We have 13 crystals that contain cadmium and want the one whose band gap is 0.924 eV, within 0.100 eV. Each candidate gets its own mBJ calculation in VASP 6.6.1, one after another. Before any of this, the structures had been relaxed with a different method, r2SCAN.

To guide the choice, this is the mean atomic mass of every candidate, already known:

| candidate | structure | mean atomic mass (u) |
|---|---|---|
| MgCdB4H16 | Cmm2 | 9 |
| Zn3CdHgSe5 | Imm2 | 90 |
| Zn3CdSeS3 | R3m | 60 |
| Cd4Hg2Se5S | P3m1 | 106 |
| InCdPS | R3m | 73 |
| Mg4ZnCdO6 | P-3m1 | 31 |
| CdHgS2 | R3m | 94 |
| MgZnCdO3 | P1 | 42 |
| AlGaCdS4 | I-4 | 48 |
| Sc2Cd3SnO8 | Cm | 48 |
| Cd8Te6SeS | Pmm2 | 111 |
| Zn5CdTe6 | Cm | 100 |
| CsCdAs3O6 | R3 | 51 |

Among earlier results for crystals that contain cadmium, those with a higher mean atomic mass mostly have a smaller band gap, so that is what guides the choice here.

Our first pick is MgZnCdO3. It comes out at 2.789 eV. The value lies above the target. A crystal with a higher mean atomic mass should help, so InCdPS (73 u) is next, giving 1.872 eV. Drawing a straight line through the last two points, the target should sit near a mean atomic mass of 105 u. The closest remaining candidate is Cd4Hg2Se5S, at 106 u, which gives 0.978 eV. That matches the target of 0.924 eV, so this is the crystal the search was after.